For Pd3Pt2Si3Ge2 (P3m1), the question is which pressure gives a density of 10.07 g/cm³ within 0.03 g/cm³. Each run is a PBEsol calculation in VASP 6.6.1. Calculations are available only at 0, 2.5, 5 and 10 GPa.

The first run, at 0 GPa, gives 9.39 g/cm³. The current result is too low, and pressure raises the density. The search therefore moves to 5 GPa. This gives 9.74 g/cm³. A linear estimate through the last two points gives about 9.7 GPa, so the next run is at 10 GPa. It yields 10.05 g/cm³. The result meets the target of 10.07 g/cm³ within the tolerance. The search is complete.